The goal here is to find the pressure at which SiO2 (I4/mmm) has a mean nearest-neighbour distance of 1.594 Å, within 0.002 Å. We answer this with rigid-ion Morse, using LAMMPS. You may choose only among 0, 3, 6, 9 and 12 GPa, since no other settings can be run.

We start at 6 GPa. This gives 1.581 Å.

To correct a value that is too low, we use the fact that pressure usually brings the atoms closer together. This leads to 3 GPa, and the run gives 1.593 Å.

That is close enough to 1.594 Å, and no further runs are needed.